Goal of this workflow: an in-plane stress of 3.753 GPa (within 0.800 GPa) for AlIn3N4 (Pm), reached by adjusting the biaxial strain in the (001) plane. Each run is a PBEsol calculation in VASP 6.6.1. Calculations are possible at -3, -1.5, +1.5 and +3 %, and at no other settings.

The first run, at -3 %, gives -7.855 GPa. The current result is too low. It is known that more stretching needs more tensile stress, so the search continues with -1.5 %. This gives -3.883 GPa.

Going by a straight line through the two latest results, the target should be at roughly +1.4 %. So we take +1.5 %, the nearest available, and obtain 3.753 GPa. This meets the target within the tolerance. The search took three runs in total.